Among 9 indium-doped crystals, the aim is one with a change in volume per atom of 0.4 %, within 0.1 %. Candidates are calculated one after another with PBEsol in Quantum ESPRESSO.

Earlier calculations already give the distance to the site's neighbours of every candidate. They are listed below.

```
candidate  crystal structure                                                               defect  mean distance to neighbours (Å)
CaHg               CsCl type                                           In-doped, cell of 32 atoms                            3.260
Mn2ZnS4               spinel                                           In-doped, cell of 28 atoms                            2.436
WSi2                    Immm  In-doped, −0.5% biaxial strain in the (100) plane, cell of 27 atoms                            2.672
MgGePb2N4                I-4                                           In-doped, cell of 32 atoms                            2.153
ZrHfTi2O8                 Pm                                           In-doped, cell of 24 atoms                            2.106
AlGa5P6                 P3m1                                           In-doped, cell of 36 atoms                            2.508
HfVO4                   Cmmm                                           In-doped, cell of 24 atoms                            2.155
CdAs2                 I4_122                                           In-doped, cell of 24 atoms                            2.750
Y2Si2O7               P2_1/m                                           In-doped, cell of 44 atoms                            2.017
```

In earlier results for indium-doped crystals, the change in volume per atom was mostly smaller where the distance to the site's neighbours was larger. I took this as the guide for the search.

In-doped AlGa5P6 comes first. The calculation gives 1.3 %.

The value is too high, so a larger distance to the site's neighbours is needed. In-doped CdAs2, at 2.750 Å, gives 1.2 %.

That is too high, so the next candidate has a larger distance to the site's neighbours: In-doped CaHg, at 3.260 Å. It gives 0.4 %.

This is the crystal I was looking for, so the search ends here.